The following runs, performed with LDA in VASP 6.6.1, seek the strain along [111] under uniaxial stress that brings the mean nearest-neighbour distance of Cu (fcc) to 2.4760 Å, with a tolerance of 0.0008 Å. Calculations are available only at the following settings: 0, +0.8, +1.6 and +2.4 %.

At 0 %, the initial calculation yields 2.4921 Å. At the extreme setting used first, the value was too high. This leaves only the settings on one side to be tried. The run at +1.6 % gives 2.4810 Å. The straight line defined by the last two runs meets the target at approximately +2.32 %. The next run is therefore made at +2.4 %, the nearest available setting, giving 2.4763 Å. This is close enough to the target of 2.4760 Å to satisfy the tolerance. The search therefore ends, having required three runs.